# On the share of Zn replaced by Mg required for a chosen formation energy in Zn4SeS3 (Amm2)

At which share of Zn replaced by Mg does the formation energy of Zn4SeS3 (Amm2) reach -1.2799 eV/atom, within 0.0200 eV/atom? Calculations with MACE-MPA-0+D3(BJ) in MACE are used to find out. The accessible settings are limited to 0, 25, 50 and 75 %.

The first run, at 25 %, gives -0.9718 eV/atom. The value is above the target, but the direction of change is not yet known. At 75 %, a second run gives -1.2773 eV/atom. This is within the tolerance, and the search ends.